**Going through crystals of space group R3m to match a minimum direct gap**

Here we have 14 crystals of space group R3m, and we want the one whose minimum direct gap is 1.58 eV, give or take 0.08 eV. The minimum direct gap of each candidate gets calculated with PBE in GPAW, one after the other. Just so it's clear where the structures come from, they had been relaxed with PBEsol beforehand, not with the method used for these values.

For every candidate, we already know the mean atomic mass, listed here:

| candidate | mean atomic mass (u) |
|---|---|
| CdZnS2 | 60.48 |
| CsLiTa2O6 | 59.77 |
| CdAl2O4 | 32.91 |
| BaSrTi2O6 | 41.67 |
| AlBN2 | 16.45 |
| ZnGaPS | 49.53 |
| KGaTeS | 67.12 |
| InAgPt3O8 | 71.99 |
| HfSiC2 | 57.65 |
| NaGaTeS | 63.09 |
| K2TaNbO6 | 44.80 |
| AlInP2 | 50.94 |
| LiGaTeS | 59.08 |
| ZnHgSeS | 94.25 |

Earlier results for crystals of space group R3m show that those with a higher mean atomic mass mostly have a smaller minimum direct gap, so we use that to choose. The search opens with ZnGaPS, with a minimum direct gap of 1.91 eV. The value is too high. A crystal with a higher mean atomic mass is taken next, HfSiC2 (57.65 u), and gives 1.26 eV. A straight line through the last two results puts the target at a mean atomic mass of about 53.65 u. Of the candidates left, AlInP2 is nearest, at 50.94 u, and gives 1.63 eV. Here we have it: this crystal is the one we wanted.